Calculations with LDA in VASP serve to find the strain along [110] under uniaxial stress that brings the density of SnPb4Te2S3 (I4mm) to 7.60 g/cm³, to within 0.01 g/cm³. Calculations are available only at -2, -1, 0, +1 and +2 %, so the answer must be chosen from these settings.

At 0 %, the starting point, the result is 7.73 g/cm³. It is known that stretching a crystal usually lowers its density. The present value is too high, so the search moves to +1 % and obtains 7.66 g/cm³.

A straight line through the last two runs reaches the target near +1.9 %. The nearest available setting, +2 %, gives 7.60 g/cm³. This agrees with the target of 7.60 g/cm³ within the tolerance, so the search ends after three runs.